### A search among crystals that contain zirconium for a prescribed volume per atom

The target is a volume per atom of 13.62 Å³, within 0.30 Å³, among 13 crystals that contain zirconium. The volume per atom is obtained for one candidate at a time from PBEsol calculations in Quantum ESPRESSO 7.5.

Prior to the search, the mean atomic mass of each candidate is known. These values are given below.

| candidate | structure | mean atomic mass (u) |
|---|---|---|
| BaSrZrTiO6 | P4mm | 46.00 |
| Ca2ZrTiO6 | I4/m | 31.52 |
| ZrTi2VSi2Ge2 | Pmm2 | 54.92 |
| ZrSi5C6 | P3m1 | 25.31 |
| ZrRuPb2O6 | Fm-3m | 70.27 |
| ZrHfTi2O8 | C2 | 41.12 |
| ZrP2 | Pnma | 51.06 |
| Zr2ZnAl2Ni | C2/m | 60.08 |
| ZrHfV4N6 | C2/m | 46.46 |
| Zr2CN | Fd-3m | 52.12 |
| ZrNb | P2_1/m | 92.06 |
| ZrSnS4 | I-4 | 56.36 |
| ZrCuGe2 | P4/nmm | 75.01 |

The choice is guided by earlier results for crystals that contain zirconium, in which those with a higher mean atomic mass mostly also have a larger volume per atom.

The first crystal calculated is ZrNb, with the result 19.66 Å³. With the value too high, ZrRuPb2O6 is chosen next for its lower mean atomic mass of 70.27 u. Its result is 13.04 Å³. A straight line through the last two results puts the target at a mean atomic mass of about 72.18 u. ZrCuGe2 comes nearest among those left, at 75.01 u. It gives 16.05 Å³. After three runs, no crystal satisfying the criterion has been found. The results obtained and the rule that directed the search indicate a mean atomic mass in the range from 70.27 u to 75.01 u for the wanted crystal. No candidate that has not yet been tried lies in this range. The nearest value recorded is 13.04 Å³, for ZrRuPb2O6.